## Setting the strain along [0001] under uniaxial stress so that Cd6TeSe5 (R3) has the required mean nearest-neighbour distance

Problem: at which strain along [0001] under uniaxial stress does the mean nearest-neighbour distance of Cd6TeSe5 (R3) reach 2.6217 Å, to within 0.0006 Å? This is answered by calculations with LDA in VASP. Calculations can only be run at the following settings: -2, -1, 0, +1 and +2 %.

Starting at +2 %, the calculation gives 2.6275 Å. The current result is too high. Given that stretching a crystal usually moves its atoms apart, 0 % is the sensible next choice, and it yields 2.6214 Å. This falls within the tolerance, which ends the search.